I wanted to find the biaxial strain in its plane at which WMoS4 (single layer) had an ionisation energy of 5.70 eV, to within 0.01 eV, and ran PBEsol calculations in VASP to find it. The calculations could only be run at 0, +1.5, +3 and +6 %.

The starting point was 0 %, and the run there gave 5.82 eV. The result from the first run, made at an end setting, was too high. Because no setting existed past that end, the search could only continue in one direction, and +3 % gave 5.70 eV. That matched the target of 5.70 eV within the tolerance, so I stopped.